Problem: at which share of Sn replaced by Si does the lattice parameter c of SnO2 (Pbcn) reach 5.05 Å, to within 0.04 Å? We answer this with PBEsol calculations in the unnamed plane-wave code. Keep in mind that calculations are available only at 0, 25, 50, 75 and 100 %, so the answer has to be one of these settings.

A first run at 0 % gives 5.25 Å. Result of the first run, at an extreme setting: too high. Settings on one side are therefore excluded, and 50 % is run next. It gives 4.86 Å. The linear estimate through the last two runs is about 26 %. At 25 %, the nearest setting available, the result is 5.06 Å. That is close enough to the target of 5.05 Å, and the search ends after three runs.